For HfS2 (single layer), we search for the share of S replaced by Te that brings the ionisation energy to 4.859 eV. A result within 0.030 eV counts as a match. The method is r2SCAN, and the program is VASP. The runs are limited to 0, 12.5, 87.5 and 100 %.

At 12.5 %, the first run gives 6.115 eV. The result is too high. One run is not enough to show the direction. So we also run at 0 %, which gives 6.729 eV. The direction of the last step was wrong. A run at 87.5 %, on the other side, gives 4.922 eV. We moved in the right direction but did not reach the target. So we continue to 100 %. The result is 4.844 eV. So the target of 4.859 eV is met within the tolerance. It took four runs.